To find the thickness of a film with (100) faces at which NbW2Si6 (C2/m) has a density of states near the Fermi level of 0.45 states/eV per atom, within 0.02 states/eV per atom, a series of PBE calculations was run in Quantum ESPRESSO. Runs can be performed at 4, 8, 12 and 16 Å, and at no settings in between.

The search begins at 12 Å, with a result of 0.52 states/eV per atom. As the result is too high and the direction of change is not yet known, we try 16 Å next and obtain 0.44 states/eV per atom. This meets the target of 0.45 states/eV per atom within the tolerance, so the search stops after two runs.